The question was at which biaxial strain in the (0001) plane the minimum direct gap of WMoTe4 (P-6m2) reached 1.36 eV, within 0.02 eV. We answered it with HSE06@PBE calculations in GPAW. The crystal structures had been relaxed with rev-vdW-DF2 before these calculations. Runs were possible only at -1.6, -0.8, 0, +0.8 and +1.6 %.

The search began at 0 %, which gave 1.44 eV.

The value lay above the target. One run could not tell us which way to move. At −1.6 %, we got 1.60 eV.

From the last two runs, a straight line gave about +0.80 %. We took +0.8 %, the closest available. It gave 1.37 eV.

The result was close enough to the target of 1.36 eV. The search ended after three runs.